**A bulk modulus to order: picking from crystals of space group Cm**

Which of 10 crystals of space group Cm has a bulk modulus of 60.96 GPa, within 4.00 GPa? To find out, the bulk modulus is calculated with PBE in the unnamed plane-wave code, one candidate at a time. Each candidate's mean nearest-neighbour distance has been calculated before. The values are as follows.

| candidate | mean nearest-neighbour distance (Å) |
|---|---|
| GaIn2BiSb2 | 2.778 |
| Al5GaSb2As4 | 2.513 |
| YSc4AlN6 | 2.187 |
| Al3GaSbAs2P | 2.471 |
| Y2GeSnO7 | 1.923 |
| Al2Ga3InN6 | 1.941 |
| ZrHf2SnO8 | 2.073 |
| AlGaIn4N6 | 2.052 |
| Ca2Be4AsP3 | 2.368 |
| Si6GeSn2C3 | 2.082 |

The search is guided by earlier results for crystals of space group Cm, in which a larger mean nearest-neighbour distance usually came with a lower bulk modulus. The search starts with Si6GeSn2C3, whose bulk modulus turns out to be 98.53 GPa. The result lies above the target. We move to a crystal with a larger mean nearest-neighbour distance, Ca2Be4AsP3 (2.368 Å), and get 78.67 GPa. The result is too high. Aiming lower, we pick a candidate with a larger mean nearest-neighbour distance, namely Al3GaSbAs2P with 2.471 Å, and obtain 63.28 GPa. This crystal meets the target, and the search stops here.